A search over pressure for the wanted minimum direct gap of H2C3S2 (P2_1/c)

Which pressure brings the minimum direct gap of H2C3S2 (P2_1/c) to 2.23 eV? We accept anything within 0.03 eV. To find out, we run HSE06+D3(BJ) in VASP. The structures were relaxed beforehand. That was done with r2SCAN+D3(BJ). The catch is that runs exist for 0, 1.5, 3, 4.5 and 6 GPa and for nothing in between.

The first run is at 4.5 GPa. It gives 1.75 eV. The value is below the target. We do not yet know the direction, so the next run is at 3 GPa. That gives 1.87 eV.

Draw a straight line through the last two runs. It hits the target at about -1.5 GPa. The nearest setting we can use is 0 GPa, and it gives 2.22 eV. That is close enough to the target. The search took three runs.